I want to find the biaxial strain in the (001) plane at which LaLuAl2O6 (I-42m) has a density of 7.315 g/cm³, to within 0.010 g/cm³. The runs use PBEsol in GPAW. The calculations can be set up at 0, +1, +2 and +3 %, and at no other settings.

Starting at 0 %, the calculation gives 7.405 g/cm³. The value so far is too high. Since stretching a crystal usually lowers its density, the next run moves to +2 %, which gives 7.217 g/cm³. Linearly, the last two runs point to about +1.0 %. The run at +1 %, as close as the settings allow, gives 7.311 g/cm³. The target of 7.315 g/cm³ is now met within the tolerance, so the search ends after three runs.